The aim is to find the biaxial strain in the (010) plane that brings the minimum direct gap of GaB3P2N2 (Imm2) to 1.98 eV, within 0.01 eV. We answer this with r2SCAN+D3(BJ) in VASP 6.6.1. We relax all crystal structures with PBE+D3(BJ) before these calculations. The available settings are limited to -0.8, 0, +0.8 and +1.6 %.

At 0 %, the first calculation yields 2.03 eV. The result lies above the target, so we probe -0.8 % to see which way the value moves. This run gives 2.08 eV. From a straight line through the two most recent runs, the target lies at roughly +0.80 %. At +0.8 %, the closest available setting, we find 1.97 eV. At +0.8 %, the value of 1.97 eV lies within the tolerance, so the search stops here after three runs.